### Finding the strain along [0001] under uniaxial stress that sets the volume per atom of KNbO3 (R3m)

Goal: the strain along [0001] under uniaxial stress where KNbO3 (R3m)'s volume per atom comes to 13.57 Å³, within 0.02 Å³. Calculations are done with PBE in Quantum ESPRESSO. Runs are possible only at -2, -1, 0, +1 and +2 %.

Start at 0 %. The result is 13.39 Å³.

So far the value is too low. Since stretching a crystal usually gives it more volume, we move to +2 %. The result is 13.57 Å³. This meets the target 13.57 Å³. No further runs are needed.